Crystals of space group Cm: a search by shear modulus

Which of 9 crystals of space group Cm has a shear modulus of 9.6 GPa, within 2.0 GPa? I calculate the shear modulus with SevenNet-0+D3(BJ) in SevenNet, one candidate at a time. From earlier calculations I already know the mean nearest-neighbour distance of every candidate:

```
candidate   mean nearest-neighbour distance (Å)
Al4SbAs3                                   2.47
Hf3SeS5                                    2.54
WMoTe4                                     2.72
ZnCd2HgTe4                                 2.73
Ga3InSe4                                   2.49
Zn5HgSe2S4                                 2.38
GaIn3Se4                                   2.59
TaNbAl2O8                                  1.87
Y3Al2In3N8                                 2.24
```

For crystals of space group Cm, a larger mean nearest-neighbour distance has mostly gone with a lower shear modulus in earlier results, and this guides my choice.

The first candidate is GaIn3Se4, and its shear modulus comes out as 12.8 GPa. I need a lower value, so I go to a crystal with a larger mean nearest-neighbour distance. For WMoTe4, with 2.72 Å, I get 17.5 GPa. The result for WMoTe4 moved away from the target, against the rule of thumb, so mean nearest-neighbour distance is not all that counts. I continue the search. Since the value is too high, I move to ZnCd2HgTe4, whose mean nearest-neighbour distance is larger at 2.73 Å. The result is 8.7 GPa. This is the crystal I was after, which ends the search.